Task: among 12 crystals that contain lithium, find one with an effective electron mass of 0.08 mₑ (tolerance 0.02 mₑ). Method: MS2, in GPAW, one candidate per run. The band gap of each candidate is known from earlier calculations:

```
candidate	band gap (eV)
Li3Sb (Fm-3m)	0.9
LiInTe2 (P-4m2)	1.3
Li2ScBiS4 (C2/m)	1.8
LiMgAs (half-Heusler)	1.6
NaLi2P (Heusler)	1.9
Na3LiH4 (Pm-3m)	4.0
BaLiBi (P-6m2)	0.5
Li3Cl2F (I4/mmm)	6.8
NaLi2As (Heusler)	1.5
Li3BrCl2 (P-6m2)	5.5
Na2LiInP2 (P-4m2)	1.0
Na3LiBr4 (P-43m)	5.0
```

The choice is guided by earlier results for crystals that contain lithium, in which those with a larger band gap mostly also have a larger effective electron mass.

First candidate: Li3BrCl2, with an effective electron mass of 0.50 mₑ. Too high. Next candidate, smaller in band gap: NaLi2P (1.9 eV), with 0.32 mₑ. Too high, so a crystal with a smaller band gap is next: Li3Sb, with band gap 0.9 eV. It gives 0.36 mₑ. With Li3Sb, the result moved away from the target. The rule of thumb fails here, so band gap is not the only factor. The search continues. Since the last result is too high, the next candidate has a smaller band gap: BaLiBi, at 0.5 eV, giving 0.09 mₑ. The target is 0.08 mₑ, and this crystal meets it. Total: four runs.